## In-plane stress of SiSn3C4 (P-43m) as a function of biaxial strain in the (001) plane

Target: an in-plane stress of -3.50 GPa for SiSn3C4 (P-43m), within 0.60 GPa. Setting varied: biaxial strain in the (001) plane. Method: PET-OMat-S in UPET. Only the settings -2.4, -1.2, +1.2 and +2.4 % can be used here, so any value in between has to be judged from these runs.

A first calculation at -2.4 % returns -6.63 GPa. At this point the result is too low. It is known that more stretching needs more tensile stress. Following that, the next run uses +1.2 %, and the value there is 2.94 GPa. From a linear estimate through the last two points, the target should be reached at roughly -1.2 %. Running at the nearest setting, -1.2 %, gives -3.18 GPa. This is acceptably close to the target of -3.50 GPa, so the search is complete.